### Which of the crystals of space group R3 that contain oxygen meets a set minimum optical phonon frequency

Among 12 crystals of space group R3 that contain oxygen, one with a minimum optical phonon frequency of 41 cm⁻¹, within 3 cm⁻¹, was sought. Candidates were calculated one after another with SevenNet-0 in SevenNet. Earlier calculations had already given the volume per atom for every candidate. These values are shown in the table.

| candidate | volume per atom (Å³) |
|---|---|
| NaH6SeO6F | 9.066 |
| ScAl2RuO6 | 9.915 |
| HfZn2SnO6 | 11.799 |
| HfZn2PbO6 | 12.324 |
| LiInSn2O6 | 12.427 |
| TiCu2SnO6 | 11.315 |
| NaNb2AgO6 | 12.731 |
| KLiNb2O6 | 13.152 |
| HfZn2GeO6 | 10.847 |
| HfZn2SiO6 | 10.254 |
| Ti2GaCuO6 | 10.566 |
| GaAuSn2O6 | 12.516 |

Earlier data on crystals of space group R3 that contain oxygen linked a larger volume per atom with a lower minimum optical phonon frequency in most cases. This relation, limited to crystals of space group R3 that contain oxygen, directed the search.

First, TiCu2SnO6 was calculated. Its minimum optical phonon frequency came out as 69 cm⁻¹. Above target, so the search moved to a larger volume per atom: HfZn2PbO6 (12.324 Å³) gave 59 cm⁻¹. Since the value exceeded the target, KLiNb2O6 was chosen for its larger volume per atom of 13.152 Å³. Its result was 42 cm⁻¹. The match was found here, after three runs.